Among 12 films that contain gallium, we are looking for one whose ionisation energy is 5.5 eV, to within 0.1 eV. Each candidate is calculated in turn with LDA in CP2K 2026.2. Before these calculations, all structures were relaxed with PBEsol.

Earlier calculations give us a starting point: the band gap of each candidate, shown in the table below.

| candidate | crystal structure | film | band gap (eV) |
|---|---|---|---|
| Ga2AsP(001) | C2/m | 6.7 Å | 0.6 |
| GaInP2(11-20) | R3m | 6.0 Å | 0.4 |
| AlGa2SbAs2(100) | Pmn2_1 | 8.2 Å | 0.9 |
| AlGaInSb2P(110) | C222_1 | 17.2 Å | 0.7 |
| Sc2GaN3(001) | I4/mmm | 6.6 Å | 0.9 |
| Ga4InAs5(11-20) | R3m | 8.1 Å | 1.0 |
| GaSb(10-10) | wurtzite | 14.9 Å | 0.4 |
| AlGaO3(0001) | R-3 | 13.3 Å | 3.7 |
| AlGa4P2N3(11-20) | R3m | 6.8 Å | 1.2 |
| Ga2InAsP2(010) | Imm2 | 18.0 Å | 0.5 |
| GaInO3(0001) | R-3 | 4.7 Å | 1.3 |
| GaAlN2(100) | P-4m2 | 7.9 Å | 1.8 |

When choosing among films that contain gallium, it helps that a larger band gap has mostly gone with a higher ionisation energy in earlier results for such crystals. We let this guide the search.

We begin with Ga2AsP(001), which gives 5.1 eV. The value lies below the target, so we turn to Ga4InAs5(11-20), whose band gap of 1.0 eV is larger. It comes out at 5.0 eV. With Ga4InAs5(11-20) we ended up further from the target, contrary to the rule of thumb. Clearly band gap does not decide everything, and we continue. We are too low, which points to a crystal with a larger band gap. With 1.8 eV, GaAlN2(100) fits, and it gives 5.8 eV. From a straight line through the previous two results, the target should sit at a band gap near 1.5 eV. The best match left is GaInO3(0001), whose band gap is 1.3 eV, and it gives 5.7 eV. We are too high, which points to a crystal with a smaller band gap. With 1.2 eV, AlGa4P2N3(11-20) fits, and it gives 5.5 eV. This is the crystal we were looking for.